# Volume per atom of GaAl3N4 (Cm) as a function of biaxial strain in the (001) plane

For GaAl3N4 (Cm), the biaxial strain in the (001) plane is adjusted until the calculated volume per atom lies within 0.02 Å³ of 10.12 Å³. All runs use LDA in CP2K. Calculations are available only at the following settings: -2.25, -1.5, -0.75 and 0 %.

A first calculation at 0 % returns 10.42 Å³. It is known that stretching a crystal usually gives it more volume. With the present value too high, the next run uses −0.75 % and gives 10.32 Å³.

Assuming a straight line through the last two results, the target lies near −2.25 %. The run is made at the closest available setting, −2.25 %, and gives 10.11 Å³. The tolerance is met, and no further runs are needed. The search took three runs.